Using PBEsol in VASP, we searched among 12 films that contain cadmium for one whose ionisation energy is 5.3 eV, allowing a deviation of 0.1 eV, and calculated the candidates one by one.

Previous calculations provide the mean nearest-neighbour distance for all candidates, which are summarised in the table that follows.

| candidate | crystal structure | film | mean nearest-neighbour distance (Å) |
|---|---|---|---|
| ZnCd2Te3(010) | Imm2 | 6.7 Å | 2.683 |
| ZnCdTe2(110) | I-42d | 8.9 Å | 2.641 |
| CdTe(110) | zinc blende | 11.5 Å | 2.777 |
| MgCd3Se3S(11-20) | R3m | 10.6 Å | 2.537 |
| ZnCdSe2(010) | Cm | 4.1 Å | 2.422 |
| MgCdSe2(010) | Pmn2_1 | 8.5 Å | 2.564 |
| Zn4CdSe4S(100) | Imm2 | 4.0 Å | 2.345 |
| MgZn2CdO4(010) | Cm | 5.0 Å | 1.933 |
| Cd2Pb3Te4Se(11-20) | R-3m | 8.8 Å | 2.851 |
| CdO(11-20) | wurtzite | 7.3 Å | 2.136 |
| ZnCd2SeS2(010) | Imm2 | 18.2 Å | 2.400 |
| Cd5Se2S3(010) | Cm | 8.4 Å | 2.501 |

Earlier results for films that contain cadmium show that those with a larger mean nearest-neighbour distance mostly have a lower ionisation energy, and this was used to guide the choice of candidates. For Cd5Se2S3(010), the first candidate, the ionisation energy turned out to be 5.9 eV. Since the value lay above the target, the next candidate was Cd2Pb3Te4Se(11-20), which has a larger mean nearest-neighbour distance of 2.851 Å, and its calculation returned 4.8 eV. Drawing a straight line through the two most recent results points to a mean nearest-neighbour distance of roughly 2.692 Å. Among the candidates left, ZnCd2Te3(010) lies closest, at 2.683 Å, and its calculation returned 5.1 eV. Following a straight line through the previous two results, we looked for a mean nearest-neighbour distance near 2.571 Å. The best match left was MgCdSe2(010), with 2.564 Å, and it gave 6.2 eV. From a linear estimate based on the last two results we expected the target near a mean nearest-neighbour distance of 2.661 Å, so we took ZnCdTe2(110), the closest remaining candidate at 2.641 Å, and obtained 5.3 eV. With this result the sought crystal had been found, and no further candidates were examined.